Search over biaxial strain in the (010) plane for a set density of AlInO3 (Cm)

Target: a density of 5.612 g/cm³ for AlInO3 (Cm), within 0.010 g/cm³. To get there, the biaxial strain in the (010) plane is changed and each run is calculated in VASP 6.6.1 with PBEsol. The available settings are -0.8, 0, +0.8 and +1.6 %, and no others can be run.

The first setting tried is 0 %, which gives 5.676 g/cm³. Current value too high. As stretching a crystal usually lowers its density, +0.8 % is the setting to try now. It gives 5.609 g/cm³. This meets the target of 5.612 g/cm³. Search ends.